### Which of the crystals that contain tin has the wanted bulk modulus

The aim is to find, among 14 crystals that contain tin, one with a bulk modulus of 20.66 GPa, within 2.00 GPa. Candidates are calculated one by one with rev-vdW-DF2 in VASP 6.6.1. Known values of the volume per atom, from earlier calculations:

| candidate | volume per atom (Å³) |
|---|---|
| SnPbO2 (P4mm) | 19.0 |
| Ge3SnO6 (R3) | 14.7 |
| SnS (rock salt) | 24.5 |
| SnSe (Cmcm) | 26.8 |
| ZnSnSeS (R3m) | 26.1 |
| SnO (Pmn2_1) | 19.0 |
| SnS2 (R-3m) | 23.0 |
| HgSnS2 (R3m) | 26.2 |
| LiPd2Sn (Heusler) | 15.7 |
| Sn2AsBr (Pmn2_1) | 29.3 |
| SnSeS (P3m1) | 24.6 |
| HfSnSe2S2 (P-3m1) | 23.9 |
| SnPbBr4 (R-3m) | 34.7 |
| SnSe (P6_3mc) | 29.1 |

Earlier results for crystals that contain tin suggest that a larger volume per atom usually comes with a lower bulk modulus. The search uses this.

1. HgSnS2 comes first. Its bulk modulus is 34.05 GPa.
2. Since the value is too high, Sn2AsBr is tried next for its larger volume per atom of 29.3 Å³. It gives 22.46 GPa.

The result lies within the tolerance, so this is the crystal being sought.